Which of 13 crystals of four elements has a band gap of 3.351 eV, within 0.200 eV? Candidates are run in turn with HSE06@PBE in GPAW. Prior to these calculations, all structures had been relaxed with r2SCAN.

Candidates and their known mean atomic masses:

```
candidate           mean atomic mass (u)
MgSiP2O8 (Amm2)                    20.19
Ga6Sb2AsP3 (C2)                    69.14
MgCdHgTe3 (C222)                  120.02
Sr2IBrCl2 (P-6m2)                  75.49
LaHfNO2 (Pmma)                     72.68
Zn3CdTe2Se2 (Cmm2)                 90.21
HfSi2GeO8 (C2)                     36.27
MgCdHgSe3 (P3m1)                   95.70
Sr2LiReO6 (Fm-3m)                  46.44
MgZn4CdO6 (Cm)                     41.19
Mg2ZnCd3Te6 (C222)                101.40
Cs2NaYBr6 (Fm-3m)                  85.71
Cs3CdPb2F9 (P-3m1)                 73.10
```

For crystals of four elements, earlier results link a higher mean atomic mass to a mostly smaller band gap. The next candidate is chosen on that basis. The search begins with MgCdHgSe3, for which the result is 1.050 eV. The value falls short of the target. Next is Ga6Sb2AsP3, which has a lower mean atomic mass (69.14 u). Result: 1.055 eV. This is too low, so a crystal with a lower mean atomic mass is next: HfSi2GeO8, with 36.27 u. It gives 6.480 eV. Linear estimate from the last two points: mean atomic mass about 55.23 u. The closest remaining candidate is Sr2LiReO6, at 46.44 u, which yields 3.425 eV. The search ends here with this crystal. Total: four runs.